Screening of crystals that contain hafnium for a given Fermi velocity

This search looks for a Fermi velocity of 3.135 ×10⁵ m/s, within 0.200 ×10⁵ m/s, among 13 crystals that contain hafnium. Each candidate is calculated in turn with rev-vdW-DF2 in CP2K 2026.2. Previous calculations provide the volume per atom for all candidates. The table below collects them.

```
candidate           volume per atom (Å³)
HfN (NiAs type)                     11.9
HfTeS (P3m1)                        26.2
HfTeSe (P3m1)                       28.1
HfRh3 (Cu3Au type)                  15.2
HfSiC2 (P-6m2)                      13.0
Hf2ZnPd (Heusler)                   18.1
Hf2Si (R-3m)                        20.7
HfTaB2 (P4/mmm)                     12.9
ZrHfN2 (P4/mmm)                     11.8
Hf2SiGe (Pmmm)                      18.4
HfNbCN (P3m1)                       11.4
HfTiGe2 (Amm2)                      17.7
HfTaC2 (R-3m)                       11.6
```

Previous results on crystals that contain hafnium indicate that the Fermi velocity is mostly lower where the volume per atom is larger. The search relies on this trend.

We start with HfN, which gives 5.980 ×10⁵ m/s.

The result is too high. We therefore pick a crystal with a larger volume per atom: Hf2Si, at 20.7 Å³. It gives 3.171 ×10⁵ m/s.

This crystal is therefore the one sought, and the search ends.